## How to pick, from crystals that contain titanium, a crystal with a chosen Debye temperature

Which of 13 crystals that contain titanium has a Debye temperature of 370.1 K, within 10.0 K? We calculate the Debye temperature with MACE-MPA-0+D3(BJ) in MACE 0.3.16, one candidate at a time.

For every candidate, the mean atomic mass is already known. The table lists it.

| candidate | structure | mean atomic mass (u) |
|---|---|---|
| TiSiO4 | Cmmm | 23.3 |
| SrSc2TiO6 | Imm2 | 32.1 |
| Ti2SnPbO6 | P4/mmm | 51.8 |
| TiSi2SnO8 | C2 | 29.2 |
| BaSrZrTiO6 | Pmm2 | 46.0 |
| TiGeN2O | Cc | 32.9 |
| Ti2SnPbO6 | I4mm | 51.8 |
| TiPtSe2S2 | P2/m | 77.5 |
| HfTi2Pb3O9 | Cm | 69.3 |
| ZrHfTi2Se8 | Pm | 83.1 |
| Hf2TiSnO8 | P2 | 54.3 |
| TiSi2GeN4O2 | P1 | 26.5 |
| Ca2TiPtO6 | C2/m | 41.9 |

Among crystals that contain titanium, earlier results show that the Debye temperature is mostly lower when the mean atomic mass is higher. This guides our choice of candidate. Starting with TiPtSe2S2, we get a Debye temperature of 218.9 K. Too low. The next candidate should have a lower mean atomic mass, so we take HfTi2Pb3O9, at 69.3 u, and get 263.9 K. Since the value falls short, we look for a lower mean atomic mass. Hf2TiSnO8 has 54.3 u, and its result is 370.6 K. This is within the tolerance of the target, so this crystal is the one we were looking for.